The aim is to find the biaxial strain in the (001) plane at which Sc2Al3Pd3 (P-4m2) has a density of 6.15 g/cm³, to within 0.01 g/cm³. Each trial setting is calculated with r2SCAN using the unnamed plane-wave code. Runs are available at 0, +0.75, +1.5 and +2.25 % and at no other settings.

The search opens with a run at +2.25 %, which gives 6.09 g/cm³.

The value obtained so far is too low. Since stretching a crystal usually lowers its density, the next run uses +0.75 %, which gives 6.15 g/cm³. The result is close enough to the target of 6.15 g/cm³, and no further runs are needed.